Screening crystals of space group C2/m by density

The question here is which of 11 crystals of space group C2/m has a density of 4.98 g/cm³, within 0.30 g/cm³. We calculate the density one candidate at a time, with r2SCAN in VASP. Each candidate's mean atomic mass is available from the outset and is listed below.

```
candidate  mean atomic mass (u)
Hf2VWC4                   79.98
MgVSe2                    58.30
Hf6C5                    102.82
Ta5NbC6                   89.14
NbMoO4                    42.14
Sn5PbTe6                 130.53
Ba2LaSbO6                 63.13
Ti3Al2N5                  26.76
Nb2VN3                    46.46
Cu7AgO4                   51.39
Hf2W3Si10                 79.29
```

The search draws on a trend seen in earlier results for crystals of space group C2/m: a higher mean atomic mass mostly comes with a higher density.

First up is Ta5NbC6. The calculation gives a density of 13.26 g/cm³. The result is above the target. Next is Ti3Al2N5, whose mean atomic mass is lower at 26.76 u, and it comes out at 4.90 g/cm³. That matches 4.98 g/cm³ within the tolerance, so this crystal is the one, found after two runs.